# Biaxial strain in the (001) plane required for a target density in MnFeNi3Pt3 (P-4m2)

The question is which biaxial strain in the (001) plane brings the density of MnFeNi3Pt3 (P-4m2) to 14.295 g/cm³, with a tolerance of 0.040 g/cm³. It is answered with r2SCAN calculations in VASP. Results can be obtained for -3, -1.5, 0, +1.5 and +3 %, and for no setting in between or beyond.

Starting at 0 %, the result is 13.863 g/cm³.

The value so far is too low. Since stretching a crystal usually lowers its density, the next setting is -3 %, which gives 14.268 g/cm³.

This meets the target within the tolerance. The search ends after two runs.